The question was which of 11 films with (010) faces had an ionisation energy of 5.03 eV, within 0.09 eV. The ionisation energy was calculated with LDA in VASP, one candidate at a time.

Previous calculations supplied the mean nearest-neighbour distance of all candidates, which are set out in the following table.

```
candidate        crystal structure    film  mean nearest-neighbour distance (Å)
Ta2O5(010)                    Cmmm   6.5 Å                                 1.92
LiSbSe2(010)                    Cm   8.4 Å                                 2.57
CsPbBr3(010)                  Pnma   9.0 Å                                 2.93
TiO2(010)                     Pbcn   5.4 Å                                 1.82
SnSiO4(010)                   Cmmm   9.6 Å                                 1.84
Al3GaSbAs3(010)                 Cm   8.1 Å                                 2.45
AlIn2SbAs2(010)               Imm2   4.3 Å                                 2.54
MgZn2S3(010)                    Cc   5.7 Å                                 2.26
Ge2Sb2Se5(010)                  Cm  11.2 Å                                 2.58
Mg4CdO5(010)                  Immm   8.6 Å                                 2.10
GaIn2AsP2(010)                Imm2  18.3 Å                                 2.42
```

For films with (010) faces, earlier work had found that the ionisation energy tended to be lower when the mean nearest-neighbour distance was larger. This served as a guide in choosing candidates.

The first candidate was Mg4CdO5(010), whose ionisation energy came out at 5.26 eV. As the value was above the target, MgZn2S3(010) was calculated next, having a larger mean nearest-neighbour distance, 2.26 Å. It gave 6.00 eV. The calculation for MgZn2S3(010) went against the rule of thumb and led away from the target. Evidently more than the mean nearest-neighbour distance mattered. The search went on. Since the result was too high, the search moved to LiSbSe2(010), a crystal with a larger mean nearest-neighbour distance of 2.57 Å. Its value was 5.00 eV. This crystal matched the target, and the search was complete after three runs.